Worked problem: a target band gap among crystals of space group Pmn2_1

Sought is a crystal among 10 crystals of space group Pmn2_1 whose band gap lies within 0.05 eV of 0.58 eV. Calculations use r2SCAN+rVV10 in VASP, one candidate after another. Known mean nearest-neighbour distances of the candidates, from earlier calculations, are listed below.

<table>
<tr><th>candidate</th><th>mean nearest-neighbour distance (Å)</th></tr>
<tr><td>In2AsP</td><td>2.57</td></tr>
<tr><td>W2Se3S</td><td>2.49</td></tr>
<tr><td>Pb2TeSe</td><td>3.07</td></tr>
<tr><td>SnO</td><td>2.12</td></tr>
<tr><td>PbO</td><td>2.23</td></tr>
<tr><td>WMoO6</td><td>1.78</td></tr>
<tr><td>Sn2TeSe</td><td>2.85</td></tr>
<tr><td>ZrI2</td><td>2.94</td></tr>
<tr><td>Sn2SeS</td><td>2.69</td></tr>
<tr><td>HfCo2MoSi2</td><td>2.38</td></tr>
</table>

For crystals of space group Pmn2_1, earlier results suggest that a larger mean nearest-neighbour distance mostly comes with a smaller band gap. The candidates are picked with this in mind.

1. Starting with W2Se3S, the result is 1.13 eV.
2. Too high. Next is Sn2TeSe, chosen for its larger mean nearest-neighbour distance of 2.85 Å, and it gives 0.56 eV.

This is the crystal that was looked for, so the search ends here.